This search aims to find the strain along [010] under uniaxial stress at which SiO2 (C2) attains a volume per atom of 16.98 Å³, to within 0.01 Å³, using PBEsol calculations in Quantum ESPRESSO 7.5. Only the settings -3, -2, -1 and 0 % were available for the calculations, and any answer must be drawn from them.

Starting at 0 %, the calculation returns 17.19 Å³. The value so far was too high. Because stretching a crystal usually gives it more volume, the next run used -1 %, which gave 17.13 Å³.

A linear estimate from the last two runs points to about -3.5 %, so we run at -3 %, the closest available setting, and obtain 16.98 Å³. This lies within the tolerance, so the search ends here.